The aim is to identify which of 10 crystals of two elements has a band gap of 3.14 eV within 0.09 eV. Candidates are calculated one after another with G0W0@HSE06 in VASP 6.6.1. The crystal structures used here had been relaxed beforehand with HSE06.

The candidates are listed below together with their mean atomic mass, which is known beforehand.

| candidate | mean atomic mass (u) |
|---|---|
| GeS2 (P4_12_12) | 45.6 |
| ZnS (zinc blende) | 48.7 |
| SnSe2 (I-42d) | 92.2 |
| ZnTe (P6_422) | 96.5 |
| In2O3 (R-3c) | 55.5 |
| Y2O3 (P-3m1) | 45.2 |
| ZnS (wurtzite) | 48.7 |
| Al2Ru (Fddd) | 51.7 |
| SnO2 (rutile) | 50.2 |
| Bi2O3 (P-3m1) | 93.2 |

For crystals of two elements, it is known from earlier results that a higher mean atomic mass is mostly accompanied by a smaller band gap. This trend is used to select the next candidate.

A first calculation is made for ZnTe, yielding 1.52 eV. The last result falls short of the target. A candidate with a lower mean atomic mass is therefore calculated: In2O3 (55.5 u), which yields 3.12 eV. This is within the tolerance around the target of 3.14 eV, so this crystal is the one sought. The search is ended after two runs.